## The Fermi velocity of crystals that contain lead: a search for a given value

Of 11 crystals that contain lead, the aim was to identify one with a Fermi velocity of 10.0 ×10⁵ m/s, to within 0.3 ×10⁵ m/s. The Fermi velocity was obtained with PBEsol in VASP 6.6.1, candidate by candidate.

For each candidate, the mean nearest-neighbour distance from earlier calculations is collected in the table below.

```
candidate          mean nearest-neighbour distance (Å)
FeNiAgPb (P4mm)                                 2.6893
TiPbN2 (P-6m2)                                  2.2206
AgPb3 (I4/mmm)                                  3.3407
RhPb (R-3m)                                     2.7816
HfPbO2 (R3m)                                    2.1116
Ni2AuPb (Heusler)                               2.6891
SnPb (P2/c)                                     3.0511
HgPbTeSe (P4/mmm)                               2.9511
SiPbSb2 (R3m)                                   2.7492
ZnPbPN (P3m1)                                   2.1654
AlPb (C2/m)                                     2.9785
```

Previous results for crystals that contain lead indicated that the mean nearest-neighbour distance and the Fermi velocity mostly rose together, with a larger mean nearest-neighbour distance usually meaning a higher Fermi velocity. This informed the selection.

For the first candidate, FeNiAgPb, the calculation gave a Fermi velocity of 2.7 ×10⁵ m/s.

As the result lay below the target, AgPb3 was taken next for its larger mean nearest-neighbour distance of 3.3407 Å, and it gave 10.0 ×10⁵ m/s.

It was thus the crystal the search had aimed at, and no further candidates were examined.